Here I looked for the biaxial strain in the (001) plane that gives Al2NiCu (P4/mmm) a mean nearest-neighbour distance of 2.535 Å, allowing a deviation of 0.002 Å. All runs used PBE in VASP 6.6.1. Since the calculations can only be done at 0, +1.5, +3 and +4.5 %, the question really comes down to which of these settings gets closest.

The first run, at 0 %, gives 2.526 Å. The current result is too low, and stretching a crystal usually moves its atoms apart. Putting those two together, the next setting to try was +1.5 %. It gave 2.536 Å. Since this is within the tolerance, the search is finished, with two runs in total.